### Target longitudinal speed of sound in crystals that contain tellurium

We search 12 crystals that contain tellurium for a longitudinal speed of sound of 2.024 km/s, within 0.040 km/s. One candidate is calculated at a time, with PBE in CP2K.

Candidates and their known mean atomic mass:

| candidate | structure | mean atomic mass (u) |
|---|---|---|
| MgTe | zinc blende | 76 |
| ZnCd2Te3 | P3m1 | 112 |
| Cd2TeS | P-4m2 | 96 |
| Y2Te2O | P-6m2 | 90 |
| Ge4Te3S | Pm-3m | 88 |
| Sn3PbTe4 | Pm-3m | 134 |
| GaAuTe2 | R3m | 130 |
| ZnCdTe2 | R3m | 108 |
| SnPb6Te7 | R-3 | 161 |
| K2LaAlTe4 | C2/m | 94 |
| HgTe | P3_221 | 164 |
| SnPb4Te5 | I4/mmm | 159 |

In earlier results for crystals that contain tellurium, the mean atomic mass and the longitudinal speed of sound mostly move in opposite directions. A higher mean atomic mass points to a lower longitudinal speed of sound. This guides the search.

Candidate 1 is Cd2TeS, with a result of 3.529 km/s.

The result is above the target. Next is SnPb6Te7, whose mean atomic mass is higher, at 161 u. It gives 3.083 km/s.

Above the target, so we move to a higher mean atomic mass. HgTe has 164 u and gives 2.002 km/s.

The search is complete. This is the crystal it was looking for.